At what share of Zn replaced by Mg does ZnSe (zinc blende) reach a linear thermal expansion coefficient at 300 K of 7.34 ×10⁻⁶/K, within 0.10 ×10⁻⁶/K? I addressed this with a series of PBEsol calculations in VASP 6.6.1. Calculations can be carried out only at the following settings: 0, 25, 50, 75 and 100 %.

My first run used 75 % and gave a value of 5.19 ×10⁻⁶/K.
With the result below the target and no direction yet known, I tried 25 % next, which gave 6.35 ×10⁻⁶/K.
This step went the right way but fell short, so the next run used 0 %. It gave 7.38 ×10⁻⁶/K.
This lies within the tolerance around the target of 7.34 ×10⁻⁶/K, so I ended the search after three runs.
Between the computed settings, 7.34 ×10⁻⁶/K would be reached exactly at approximately 1.0 %.